Which of 9 crystals of space group P6_3/mmc has a mean nearest-neighbour distance of 2.568 Å, within 0.030 Å? To answer this, the mean nearest-neighbour distance is computed for each candidate in turn, with PBE in VASP. The mean atomic mass of each candidate is already known and is listed below.

| candidate | mean atomic mass (u) |
|---|---|
| Ti2GeC | 45.09 |
| MnAlNi | 46.87 |
| ScN | 29.48 |
| Hf3Sb | 164.31 |
| GaAgO2 | 52.40 |
| CsZrCl3 | 66.10 |
| LiZn2 | 45.90 |
| NaAuAs | 98.29 |
| MgAg2 | 80.02 |

Earlier results for crystals of space group P6_3/mmc show that a higher mean atomic mass mostly goes with a larger mean nearest-neighbour distance. This tendency guided the choice of candidates.

1. MgAg2 is calculated first and gives 2.864 Å.
2. The value exceeds the target. The next candidate therefore has a lower mean atomic mass: LiZn2, at 45.90 u, which gives 2.681 Å.
3. The result lies above the target, so ScN, whose mean atomic mass is lower at 29.48 u, is calculated next. It yields 2.154 Å.
4. A linear estimate from the last two results places the target near a mean atomic mass of 42.38 u. The closest remaining candidate is Ti2GeC (45.09 u), which gives 2.284 Å.

Within the set of candidates, the search produced no match. According to the results and the rule governing the search, a mean atomic mass between 45.09 u and 45.90 u would be required. No untried candidate has a value in this interval. The result closest to it was 2.681 Å, for LiZn2.